Using VASP 6.6.1 at the PBE+D3(BJ) level, we search for the biaxial strain in the (0001) plane at which the density of LuTlPI (R3m) equals 7.556 g/cm³ within 0.020 g/cm³. The set of settings at which runs were possible comprises -3.6, -2.4, -1.2 and 0 % and no others.

The search starts at -2.4 % and returns 7.678 g/cm³. The value obtained so far is too high. Since stretching a crystal usually lowers its density, the next run used 0 %, which gave 7.439 g/cm³. A linear estimate from the last two runs gives about -1.2 %. The nearest setting that can be used is -1.2 %, yielding 7.555 g/cm³. The value thus meets the target of 7.556 g/cm³ within the stated tolerance, and the search ends here after three runs.